For LaLuO3 (P2_1/m), the aim was to find the biaxial strain in the (100) plane at which the band gap reaches 4.427 eV, to within 0.010 eV. The calculations were made with rSCAN in VASP 6.6.1. The structures were not relaxed in these calculations but had been relaxed with PBEsol before. As it stands, we can compute results at -1.2, 0, +1.2 and +2.4 % and at no other settings.

I began at 0 %, which gave 4.346 eV. Since the value was too low and the direction was not yet known, I made a second run at +1.2 %, obtaining 4.266 eV. A linear estimate from the last two runs places the target at about -1.2 %. I ran the nearest available setting, -1.2 %, and obtained 4.426 eV. At -1.2 % the value of 4.426 eV meets the target of 4.427 eV, and the search was complete after three runs.